# Locating a target density within a set of crystals that contain nitrogen

The aim was to identify, among 16 crystals that contain nitrogen, a crystal whose density is 3.83 g/cm³ to within 0.10 g/cm³, with each candidate calculated in turn by PBE+D3 in CP2K.

The mean atomic mass of each candidate, which was already known, is listed in the following table.

```
candidate  structure  mean atomic mass (u)
AlNO4           P2_1                  17.5
AlBPN           P3m1                  20.7
GaAl3N4        I-42m                  25.8
Ga6As3P2N       P31m                  59.9
AlNO4            I-4                  17.5
In2SbN           R3m                  91.4
Al2InP2N       I-4m2                  40.8
AlIn2AsN2       P3m1                  59.9
Ga2InN3       Cmc2_1                  49.4
GaAlN2          P3m1                  31.2
Ga3As2N        I-4m2                  62.2
In3As2N         Imm2                  84.7
ZnGeN2           R3m                  41.5
ZnGeN2         P-6m2                  41.5
MgIn2N2         R-3m                  56.4
Al3InN4        Pm-3m                  31.5
```

Since earlier results for crystals that contain nitrogen show that a higher mean atomic mass mostly goes with a higher density, the candidates are chosen with this in mind. We began with AlNO4 (I-4), whose density comes out as 2.64 g/cm³. Since the result falls short of the target, we moved to a higher mean atomic mass and calculated Al2InP2N (40.8 u), obtaining 3.80 g/cm³. After two runs, Al2InP2N yields 3.80 g/cm³, which satisfies the target.